### Ir (fcc): Young's modulus controlled by share of Ir replaced by Rh

For Ir (fcc), the share of Ir replaced by Rh is sought at which the Young's modulus comes to 634.0 GPa (within 10.0 GPa). The runs use PET-OMAD-S in UPET 0.3.1. Only the settings 0, 25, 50, 75 and 100 % are available for runs.

First run: 25 %, giving 587.7 GPa. Too low. With one run the direction is unknown, so a second run is made at 75 %. It gives 482.3 GPa.

Drawing a straight line through the last two results puts the target near 3 %. The run at 0 %, the nearest setting, gives 637.1 GPa. This matches the target of 634.0 GPa within the tolerance, so the search ends after three runs.